### Tuning Al3CoNi2 (P4/mmm) to a wanted mean nearest-neighbour distance by varying the biaxial strain in the (001) plane

To find the biaxial strain in the (001) plane that brings the mean nearest-neighbour distance of Al3CoNi2 (P4/mmm) to 2.452 Å (within 0.001 Å), I ran a series of EAM calculations with LAMMPS. Only the following settings are available for the runs: -1, 0, +1 and +2 %.

Starting at -1 %, the run gives 2.446 Å. At this point the result is too low. The physics helps here: stretching a crystal usually moves its atoms apart. So 0 % is the sensible next step, and it returns 2.453 Å. That is within the tolerance, so the search stops here. Between the runs, 2.452 Å itself would be hit at around -0.14 %.